The density of Sc3AlN4 (Cmmm) as a function of biaxial strain in the (001) plane

The question here: at what biaxial strain in the (001) plane does the density of Sc3AlN4 (Cmmm) reach 4.194 g/cm³, within 0.010 g/cm³? We answer it with PBEsol calculations in VASP. Calculations can be done at -1.6, -0.8, 0, +0.8 and +1.6 % and at no other settings.

A first run at 0 % comes out at 4.294 g/cm³. So far the result is too high. We know that stretching a crystal usually lowers its density. That points us to +1.6 %, and this run gives 4.191 g/cm³. The run at +1.6 % gives 4.191 g/cm³, close enough to 4.194 g/cm³, and we stop after two runs.